Among 9 crystals of space group P4/mmm that contain niobium, the aim is to find a crystal with a Young's modulus of 169.3 GPa, within 10.0 GPa. The calculations use LDA in GPAW and treat one candidate at a time.

Earlier calculations provide the formation energy for every candidate, as listed in the table.

| candidate | formation energy (eV/atom) |
|---|---|
| TaNbC2 | -0.6816 |
| HfNbN2 | -1.7855 |
| NbW3 | -0.0678 |
| NbRh | -0.4379 |
| Ta3Nb | 0.0002 |
| NbIr | -0.5347 |
| NbCo2Rh | -0.3473 |
| NbMo3 | -0.0898 |
| NbRhIr2 | -0.6041 |

Since earlier results for crystals of space group P4/mmm that contain niobium show that those with a higher formation energy mostly have a lower Young's modulus, the formation energy of each candidate offered a guide to where its Young's modulus would lie. The first candidate is NbCo2Rh, and its Young's modulus comes out as 395.8 GPa. This is above the target, and Ta3Nb is chosen next for its higher formation energy of 0.0002 eV/atom. It yields 166.6 GPa. This is the crystal sought, since its result meets the target of 169.3 GPa.